This protocol describes a search through 10 crystals that contain tungsten for a minimum direct gap of 0.97 eV, within 0.05 eV. The candidates are calculated one by one with SIESTA at the LDA level. The calculations used structures that had first been relaxed with rev-vdW-DF2. The table below lists the mean atomic mass of each candidate, which is already known.

| candidate | mean atomic mass (u) |
|---|---|
| WMo3O12 (Pm) | 41.5 |
| W2Mo2TeSe7 (Pm) | 103.3 |
| WMoO6 (Pmn2_1) | 47.0 |
| W4Te7Se (Pm) | 142.3 |
| WMoSe4 (P-6m2) | 99.3 |
| WTe2 (P6_3/mmc) | 146.3 |
| W3MoTeSe7 (P3m1) | 110.7 |
| WMoTe3Se (P3m1) | 123.6 |
| W2SeS3 (P3m1) | 90.5 |
| WMoTe3Se (Pm) | 123.6 |

Earlier results for crystals that contain tungsten show that those with a higher mean atomic mass mostly have a smaller minimum direct gap. This guides the choice of the next candidate.

1. We begin with W4Te7Se. Result: 0.81 eV.
2. Too low. The next candidate should have a lower mean atomic mass, so we take WMoTe3Se (P3m1), whose mean atomic mass is 123.6 u. Result: 0.68 eV.
3. Against expectation, the value for WMoTe3Se (P3m1) moved away from the target. We keep in mind that the mean atomic mass is only a rough guide and carry on. Since we are below the target, we move to a lower mean atomic mass. W2Mo2TeSe7, at 103.3 u, gives 1.28 eV.
4. A straight line through the two latest points gives a mean atomic mass of about 113.8 u. The nearest candidate left is W3MoTeSe7 (110.7 u), which gives 0.96 eV.

The search is complete: this is the crystal we were after, found after four runs.